The aim is to find, among 11 crystals of four elements, one with a band gap of 1.304 eV to within 0.100 eV. I compute the band gap for one candidate at a time using optB88-vdW in CP2K. Before these calculations, I relaxed the crystal structures with a different method, PBE. The mean atomic mass is already known for every candidate and is listed below.

```
candidate	mean atomic mass (u)
Ti2NbCN2 (P-3m1)	38
HfAlN2F (P-6m2)	50
Al4InBN6 (P3m1)	26
Al2InBN4 (Pm)	29
Ti2Ta2Si3Ge (Pm)	77
NaScHf2O6 (I-42m)	52
BaZrAl4Au4 (P4mm)	112
YAl4BN6 (P3m1)	24
In5As2P2N (R3m)	80
KLiTe2H2 (Pm)	51
Al2In4P3N3 (Cm)	54
```

I guide the selection by a trend seen in earlier results for crystals of four elements: a higher mean atomic mass mostly comes with a smaller band gap.

I begin with Ti2NbCN2 and find a band gap of 0.000 eV. With the result below the target, I move to Al4InBN6, whose mean atomic mass of 26 u is lower. The calculation gives 1.368 eV. This crystal matches the target of 1.304 eV within the tolerance, so it is the one I was looking for. The search took two runs.